### Finding the strain along [110] under uniaxial stress that gives Ca3SbN (Pm-3m) a wanted uniaxial stress

The aim is to find the strain along [110] under uniaxial stress at which Ca3SbN (Pm-3m) has a uniaxial stress of 2.26 GPa, to within 0.20 GPa. Runs are made with PET-OMat-S in UPET. The available settings are -2, -1, +1 and +2 %. Runs at other values are not possible.

A first calculation at -1 % gives -1.20 GPa. The value so far is too low. Since more stretching needs more tensile stress, the next setting should lie on the side that corrects this, so the next run uses +1 %. It gives 1.11 GPa. A straight line through the last two runs reaches the target at about +2.0 %. The nearest available setting is +2 %, which gives 2.17 GPa. This is within the tolerance, so the search stops here.